Runs in ABINIT with WC are used to find the pressure at which the mean nearest-neighbour distance of ZnS (zinc blende) comes to 2.314 Å, to within 0.003 Å. Runs are possible only at 0, 1.5, 3 and 4.5 GPa.

The search begins at 0 GPa, which gives 2.319 Å. So far the result is too high. It is known that pressure usually brings the atoms closer together. The search therefore moves to 3 GPa, which gives 2.293 Å. The target lies between the results at 0 GPa and 3 GPa, so the next run is at 1.5 GPa. It gives 2.306 Å. The results for 0 GPa and 1.5 GPa lie on either side of 2.314 Å. These are adjacent settings, so there is nothing left to try, and neither is within the tolerance. Of the two, 0 GPa comes closer with 2.319 Å. Interpolating linearly gives about 0.6 GPa for the target.

All runs described above, in the order they were made:

```json
[
  {"pressure (GPa)": 0, "mean nearest-neighbour distance (Å)": 2.319},
  {"pressure (GPa)": 3, "mean nearest-neighbour distance (Å)": 2.293},
  {"pressure (GPa)": 1.5, "mean nearest-neighbour distance (Å)": 2.306}
]
```